# Matching a desired elastic constant C13 across crystals of two elements

To find which of 8 crystals of two elements reaches an elastic constant C13 of 52 GPa within 7 GPa, the candidates are calculated one after another with SIESTA at the vdW-DF-C09 level. Previous calculations have established the formation energy for each candidate, and the table that follows gathers these results.

```
candidate  structure  formation energy (eV/atom)
PtSe2      CdI2 type                       -0.30
RhW          WC type                       -0.08
Ge3C            P3m1                        0.60
PdPb2         I4/mmm                       -0.14
Mg3P2          P-3m1                       -0.66
NaN3            R-3m                       -0.40
In2Te5          I4/m                       -0.19
RuW          WC type                        0.09
```

Among crystals of two elements, earlier results indicate that a higher formation energy mostly goes together with a higher elastic constant C13, which served as a guide in selecting the next candidate. Calculated first, NaN3 has an elastic constant C13 of 22 GPa. Too low a result leads next to In2Te5, whose formation energy of -0.19 eV/atom is higher, and the calculation gives 11 GPa. Against expectation, In2Te5 takes the search further from the target, showing that the formation energy does not account for everything. As the result falls short of the target, the search turns to a crystal with a higher formation energy, namely RhW (-0.08 eV/atom), and obtains 200 GPa. A straight line through the last two points indicates a formation energy of about -0.17 eV/atom, and PdPb2, whose formation energy of -0.14 eV/atom is the nearest among the rest, returns 51 GPa. This value matches the target of 52 GPa within the tolerance, so this crystal is the one sought.